This section searches 9 crystals that contain aluminium for a band gap of 0.428 eV, with a tolerance of 0.100 eV. The calculations use TPSS in VASP 6.6.1 and proceed candidate by candidate. Earlier calculations give the mean nearest-neighbour distance of every candidate. These values are collected in the following table.

<table>
<tr><th>candidate</th><th>structure</th><th>mean nearest-neighbour distance (Å)</th></tr>
<tr><td>Al2InP3</td><td>I-4m2</td><td>2.4132</td></tr>
<tr><td>AlBiO3</td><td>R3m</td><td>1.9574</td></tr>
<tr><td>Al3BN4</td><td>P-43m</td><td>1.7440</td></tr>
<tr><td>Sc2AlGaN4</td><td>R3m</td><td>2.1543</td></tr>
<tr><td>SrAl2Si2</td><td>P-3m1</td><td>2.6577</td></tr>
<tr><td>Al3GaOs2</td><td>C2</td><td>2.5847</td></tr>
<tr><td>Mg2AlAgSe4</td><td>I-42m</td><td>2.4872</td></tr>
<tr><td>Al2Ga3InSb6</td><td>P3m1</td><td>2.6959</td></tr>
<tr><td>TiAlPtW</td><td>P4mm</td><td>2.6894</td></tr>
</table>

Among crystals that contain aluminium, a larger mean nearest-neighbour distance has in earlier results mostly gone together with a smaller band gap. The search draws on this tendency.

We begin with TiAlPtW, which gives 0.000 eV.

Since the value is too low, the next candidate should have a smaller mean nearest-neighbour distance. For Al3GaOs2 (2.5847 Å), the result is 0.470 eV.

The tolerance is satisfied. The search ends with this crystal.